The task is to find the share of Se replaced by S at which the mean nearest-neighbour distance of K2Se (antifluorite) reaches 3.2997 Å, within 0.0060 Å. Each run is a PBE calculation in VASP. Runs are available only at the following settings: 0, 25, 50, 75 and 100 %.

Starting at 0 %, the run returns 3.3568 Å. With the first run at an end of the range and its value too high, only one direction is left to explore. The workflow continues with 50 %: 3.2757 Å. The linear estimate from the last two runs is about 35 %. The run at 25 %, the closest available setting, gives 3.2960 Å. This is within the tolerance of the target, and the search ends after three runs.